# Biaxial strain in the (100) plane as a control of the density in LiInO2 (I4_1/amd)

Using PBEsol in SIESTA 5.4.2, we search for the biaxial strain in the (100) plane at which LiInO2 (I4_1/amd) has a density of 5.621 g/cm³, to within 0.020 g/cm³. Calculations are available only at 0, +1.2, +2.4 and +3.6 %.

At 0 %, the first calculation yields 5.735 g/cm³. The value so far is too high. Since stretching a crystal usually lowers its density, the next run used +2.4 %, which gave 5.575 g/cm³.

From the last two runs, a linear estimate puts the target at about +1.7 %. The closest available setting is +1.2 %, which gives 5.655 g/cm³. Neither +1.2 % nor +2.4 % reaches 5.621 g/cm³ within the tolerance, although the two neighbouring settings bracket it. A linear fit through both results gives about +1.7 %. The best available setting is +1.2 %, with 5.655 g/cm³.